### Finding the strain along [100] under uniaxial stress that gave Al2CoIr (P4/mmm) a set density

Goal: a density of 10.19 g/cm³ (within 0.01 g/cm³) for Al2CoIr (P4/mmm), to be reached by adjusting the strain along [100] under uniaxial stress. All runs used PBEsol in the unnamed code. The runs were limited to 0, +0.8, +1.6 and +2.4 %. No other settings were possible.

A first calculation at 0 % gave 10.26 g/cm³. Result too high. Because stretching a crystal usually lowers its density, the search moved to +0.8 %, which returned 10.22 g/cm³. The last two results, joined by a straight line, put the target near +1.40 %. The next run was at +1.6 %, the closest available, and gave 10.19 g/cm³. The search ended here, since the result was inside the tolerance. Total: three runs.